The task is to find, among 11 crystals that contain scandium, a crystal with a Debye temperature of 438 K within 20 K. We calculate one candidate after another with PET-OMat-S, using UPET 0.3.1. The following table shows the mean nearest-neighbour distance of the candidates, which earlier calculations provide.

```
candidate     structure  mean nearest-neighbour distance (Å)
Sc2HfN3           P-3m1                               2.2421
Li6ScPb            R-3m                               2.7968
Sc3AlN4           P-43m                               2.0140
ScAl5N6            P3m1                               1.9210
ScAlGa3InN6          R3                               1.9669
ScPt3        Cu3Au type                               2.8313
ScZr2V             Pmm2                               3.0118
Sc2AlGaN4            Cm                               2.1186
Sc3Al3Ga2Pt       P-62m                               2.6824
YSc2In3N6            Cm                               2.3017
ScGaInN3           P3m1                               2.2303
```

Earlier results for crystals that contain scandium show that those with a larger mean nearest-neighbour distance mostly have a lower Debye temperature. I use this to guide the choice. We start with Sc3AlN4, whose Debye temperature comes out at 565 K. Since the last value is too high, the next candidate is Sc2HfN3, with a larger mean nearest-neighbour distance of 2.2421 Å. We obtain 678 K. The rule of thumb fails for Sc2HfN3, whose result lies further from the target. Clearly the mean nearest-neighbour distance does not tell the whole story, and the search goes on. Since the last value is too high, the next candidate is Sc3Al3Ga2Pt, with a larger mean nearest-neighbour distance of 2.6824 Å. We obtain 440 K. That is close enough to 438 K, and the search ends with this crystal.